Which of 14 crystals of four elements had a volume per atom of 24.375 Å³, within 0.700 Å³? To find out, we calculated the volume per atom of one candidate at a time, using LDA in VASP.

The table below lists the mean atomic mass of each candidate, which was already known before the search.

```
candidate           mean atomic mass (u)
Ba2TaRuO6 (P4/mmm)                  65.3
Sr2GePbO6 (Fm-3m)                   55.1
BaLaFe2O6 (Fm-3m)                   48.4
NaTaS2O (P4/mmm)                    56.8
Hf3GeSn4N8 (Pm)                     74.7
Ba2TaFeO6 (P4/mmm)                  60.7
Sr2HfRuO6 (P4/mbm)                  55.1
InGeSbSe4 (I-4m2)                   89.3
HfSi4Ge6Sn (C222)                   70.4
AlGa3In2Sb6 (P3m1)                  99.7
RbGaCuAs2 (P-4m2)                   73.7
RbCd2AsSe (I-4m2)                   92.8
Al4Ga4P3N5 (I-42m)                  34.4
Y2ScAlO6 (P-6m2)                    34.6
```

Our choice was guided by earlier results for crystals of four elements. In those, a higher mean atomic mass had mostly come with a larger volume per atom.

1. The first candidate was Hf3GeSn4N8, and its volume per atom came out as 15.476 Å³.
2. We were below the target. Following the rule of thumb, we tried AlGa3In2Sb6, whose mean atomic mass of 99.7 u is higher. The result was 29.916 Å³.
3. A straight line through the last two results gave about 90.1 u for the mean atomic mass we needed. The closest candidate still available was InGeSbSe4, at 89.3 u, and it gave 24.171 Å³.

The search was finished. InGeSbSe4 had a value of 24.171 Å³, which met the target of 24.375 Å³, after three runs.